We have 12 crystals that contain manganese. We want one with a maximum atomic spin moment of 3.783 μB, give or take 0.050 μB. Each candidate is calculated in turn with WC in SIESTA. The geometries come from an earlier relaxation with PBE. For each candidate, earlier calculations provide the density of states near the Fermi level. These values are collected below.

\begin{tabular}{lrr}
\hline
candidate & structure & DOS within 0.2 eV of the Fermi level (states/eV per atom) \\
\hline
Mn2AlInCo4 & R-3m & 0.70 \\
MnNi3 & Pmmm & 1.22 \\
MnCdTeSe & P3m1 & 0.23 \\
MnCo3 & P2/m & 1.16 \\
Mn2O3 & R-3c & 0.44 \\
Mn2GaAg4Si & R-3m & 0.32 \\
Mn2GaAg4Pb & R-3m & 0.35 \\
MnSnSe3 & R3 & 0.42 \\
MnCoNi6 & P4/mmm & 1.14 \\
MnNi2Pt & Pmmm & 1.22 \\
MnFe3 & P2/m & 1.01 \\
MnFe3Pd4 & I4/mmm & 0.89 \\
\hline
\end{tabular}

The trend holds within crystals that contain manganese. Earlier results link a higher density of states near the Fermi level to a smaller maximum atomic spin moment in most cases. So the density of states near the Fermi level guides the choice.

First candidate: MnNi3, with a maximum atomic spin moment of 3.299 μB.

The result is too low. MnFe3Pd4 has a lower density of states near the Fermi level, namely 0.89 states/eV per atom. It comes out at 3.772 μB.

The target was 3.783 μB. This crystal meets it, so the search stops here.